Using SIESTA 5.4.2 with LDA, we calculate the volume per atom of 10 crystals that contain sulfur one at a time, until one reaches 25.78 Å³ within 0.30 Å³. For every candidate the mean atomic mass is known in advance, as listed below.

```json
[
  {"candidate": "SnSeS (P-3m1)", "mean atomic mass (u)": 76.58},
  {"candidate": "Cd2SeS (Cm)", "mean atomic mass (u)": 83.96},
  {"candidate": "AlAgS2 (P3m1)", "mean atomic mass (u)": 49.74},
  {"candidate": "SnS2 (I-42d)", "mean atomic mass (u)": 60.94},
  {"candidate": "SnPb4Te2S3 (I4mm)", "mean atomic mass (u)": 129.89},
  {"candidate": "ZrS2 (Pa-3)", "mean atomic mass (u)": 51.78},
  {"candidate": "ZrSeS2 (Pm)", "mean atomic mass (u)": 58.58},
  {"candidate": "Mg5Te4S (R3m)", "mean atomic mass (u)": 66.40},
  {"candidate": "ZrS2 (P4_2/nmc)", "mean atomic mass (u)": 51.78},
  {"candidate": "Bi2SbS3 (P-3m1)", "mean atomic mass (u)": 105.98}
]
```

Among crystals that contain sulfur, a higher mean atomic mass has mostly gone together with a larger volume per atom in earlier results. This helps us decide which candidate to try next.

For ZrS2 (Pa-3), the first crystal we calculate, the volume per atom is 20.14 Å³. This is too low, so we turn to a crystal with a higher mean atomic mass: Cd2SeS, whose mean atomic mass is 83.96 u. It gives 25.93 Å³. The result lies within the tolerance, which makes this the crystal sought. No further candidates need to be checked.